The density of NaCoO2 (R-3m) is to be brought to 5.89 g/cm³, within 0.03 g/cm³, by choosing the share of Co replaced by In. Calculations use LDA in CP2K 2026.2. Only the settings 0, 33.3, 66.7 and 100 % are available for calculation.

Run 1 is at 66.7 % and gives 5.70 g/cm³.

The value lies too low. To find which way to go, the next run is at 0 %, and it gives 5.32 g/cm³.

The result moved away from the target. A run on the other side, at 100 %, gives 5.89 g/cm³.

This is within the tolerance. The search is complete.